Calculations with PET-OMat-S (UPET 0.3.1) were used to establish which biaxial strain in the (11-20) plane brings the density of BN (wurtzite) to 3.584 g/cm³, with a tolerance of 0.010 g/cm³. Runs are restricted to -2, -1, 0, +1 and +2 %.

The first run, at 0 %, gives 3.456 g/cm³.

So far the result is too low, and stretching a crystal usually lowers its density. The search therefore moves to −1 %, where the value is 3.519 g/cm³.

From a straight line through the two most recent results, the target should be met at roughly −2.0 %. At −2 %, the nearest available setting, the result is 3.583 g/cm³.

This lies within the tolerance, so the search ends here.

For reference, the runs discussed above are summarized below in chronological order.

| strain (%) | density (g/cm³) |
|---|---|
| 0 | 3.456 |
| −1 | 3.519 |
| −2 | 3.583 |